Finding the strain along [0001] under uniaxial stress that gives ScAl2BiO6 (R3) a prescribed transverse strain

The transverse strain of ScAl2BiO6 (R3) is to be brought to -0.120 %, with a tolerance of 0.020 %, by varying the strain along [0001] under uniaxial stress. All values are obtained from PBE calculations in VASP. Calculations can be carried out at the following settings only: -1.6, -0.8, +0.8 and +1.6 %.

At -1.6 %, the calculation yields 0.249 %. The next setting is fixed by the observation that a crystal that is stretched in one direction usually shrinks across it. As the present value is too high, the run is made at -0.8 %. It gives 0.122 %. The linear estimate from the last two runs is about +0.72 %. Since +0.8 % is the nearest available setting, it is chosen, and it gives -0.117 %. Since this lies within the tolerance, no further run is needed.